We want the volume per atom that brings the pressure of Rh2H (antifluorite) to 9 GPa, with a tolerance of 1 GPa. To find it, we run calculations with PBE in the unnamed code at several settings. Keep in mind that results can be obtained for 10.717, 10.945, 11.173, 11.375 and 11.857 Å³ only, so those are the settings we can check.

Run one is at 10.717 Å³ and yields 14 GPa. So far the result is too high. Here it helps that a smaller volume means a higher pressure. Following that, we move to 11.173 Å³, which gives 4 GPa. The last two runs define a straight line that meets the target at around 10.95 Å³. At 10.945 Å³, the closest setting, we get 9 GPa. That is within the tolerance of the target, so no further runs are needed.